**Search among crystals of space group R3m for a given mean nearest-neighbour distance**

Using PBEsol in the unnamed code, the mean nearest-neighbour distance is calculated for candidates from 12 crystals of space group R3m in turn until one lies within 0.02 Å of 2.24 Å. Known values of mean atomic mass for all candidates are listed here.

| candidate | mean atomic mass (u) |
|---|---|
| AlGa4As2P3 | 55 |
| Al4GaBiAs4 | 69 |
| Cd5Te2SeS2 | 96 |
| Mg3CdSiSnO8 | 33 |
| HfTiWC2 | 87 |
| Ni3Ag4Mo | 88 |
| Ga5AsP3N | 53 |
| ScBAsP | 40 |
| Al2In3P5 | 55 |
| InN | 64 |
| Si9Ge5 | 44 |
| Mg2Zn3Se5 | 64 |

The choice is guided by earlier results for crystals of space group R3m: a larger mean nearest-neighbour distance is mostly found where the mean atomic mass is higher. Starting with ScBAsP, the result is 2.14 Å. Since the value is below the target, a crystal with a higher mean atomic mass is chosen next. This is Ga5AsP3N (53 u), which gives 2.24 Å. The value falls inside the tolerance. This is the crystal the search was for.